There are 8 crystals of three elements to choose from, and the goal is a mean nearest-neighbour distance of 2.24 Å within 0.04 Å. Candidates are calculated in turn with PET-OMAD-S in UPET 0.3.1. Every candidate has a known mean atomic mass, shown in the following table.

```
candidate	mean atomic mass (u)
FeNiSi2 (P2_1)	42.7
MgZrN2 (R-3m)	35.9
NbWO4 (P2_1/c)	56.8
K4I3Cl (Pm-3m)	71.6
In7Au4Sn (P-43m)	142.5
Sc3V3N8 (P-6)	28.6
Ba2NCl (R-3m)	81.0
CaSc2Ge2 (P4mm)	55.0
```

The choice follows a trend seen in earlier results for crystals of three elements: those with a higher mean atomic mass mostly have a larger mean nearest-neighbour distance as well.

The search begins with FeNiSi2, which gives 2.29 Å. Too high. The next candidate is MgZrN2, whose mean atomic mass is lower at 35.9 u, and it gives 2.23 Å. The calculation for MgZrN2 gives 2.23 Å, which meets the target of 2.24 Å after two runs.